At what pressure does the lattice parameter a of NaBr (rock salt) reach 5.6237 Å, to within 0.0200 Å? Calculations with PBEsol in VASP 6.6.1 answer the question. The calculations can only be run at a fixed set of settings, however: 0, 2, 4 and 6 GPa.

Starting at 0 GPa, we obtain 5.9156 Å. At this point the value is too high. It is well established that pressure usually shortens the lattice parameters, so 4 GPa is the sensible next step. It gives 5.6610 Å. The change was in the right direction, though too small. Pushing on to 6 GPa gives 5.5752 Å. The target of 5.6237 Å falls in the gap between two neighbouring settings, 4 GPa and 6 GPa, and neither result is within the tolerance. The search therefore stops with 4 GPa as the closest, at 5.6610 Å. Drawing a straight line between the two results suggests the target would be met at about 4.9 GPa.